Finding the pressure at which Si (R-3) reaches a target volume per atom

This section seeks the pressure that brings the volume per atom of Si (R-3) to 16.9 Å³, within 0.1 Å³. The calculations are done with LDA in ABINIT 10.8.3. Within this work, runs are possible at 0, 2.5, 5 and 7.5 GPa and at no other settings.

At 0 GPa, the first run yields 17.4 Å³. It is known that pressure lowers the volume per atom. With the present value too high, the next run therefore uses 5 GPa, which yields 16.5 Å³. The last two runs, joined by a straight line, place the target at about 2.8 GPa. At 2.5 GPa, the nearest setting to that, the result is 17.0 Å³. This is within the tolerance, so the search ends here.